**Search among crystals of space group P3m1 for a target band gap**

Among 15 crystals of space group P3m1, we looked for a band gap of 1.175 eV to within 0.080 eV, calculating one candidate at a time with PW91 in GPAW 26.7.0.

The candidates and their already known mean atomic masses were as follows.

| candidate | mean atomic mass (u) |
|---|---|
| LuYO3 | 62.37 |
| Mg3HgSeS3 | 56.08 |
| ScAlGaN3 | 30.61 |
| GaInN2 | 53.14 |
| AlCuAg | 66.13 |
| AlBPN | 20.69 |
| Y2AlInN4 | 46.96 |
| HfSiC2 | 57.65 |
| AlGa2N3 | 34.74 |
| ZrHfCN | 73.93 |
| InAuPdSb | 134.99 |
| ZnSn2SeS2 | 74.32 |
| NbWMo | 124.23 |
| CuAgPt | 122.17 |
| AuPdSnSb | 135.97 |

The choice followed earlier results for crystals of space group P3m1, in which a higher mean atomic mass was mostly accompanied by a smaller band gap.

1. First calculated was CuAgPt, with a band gap of 0.000 eV.
2. This was too low, so a crystal with a lower mean atomic mass came next: ZnSn2SeS2, whose mean atomic mass is 74.32 u. It gave 1.228 eV.

It was within the tolerance, so this crystal was the one sought and the search stopped.